Search over the biaxial strain in the (001) plane for FeNi (P4/mmm), target density 8.82 g/cm³, tolerance 0.01 g/cm³. Method AM05, program SIESTA. Settings that can be run are limited to -1, 0, +1 and +2 %.

Starting at 0 %, the result is 8.90 g/cm³.

The value is too high. Stretching a crystal usually lowers its density, so the search moves to +2 %, which gives 8.73 g/cm³.

Straight-line estimate: +0.9 %. Next run at the nearest available setting, +1 %. Result 8.82 g/cm³.

The target was 8.82 g/cm³, and this result is within tolerance. Done.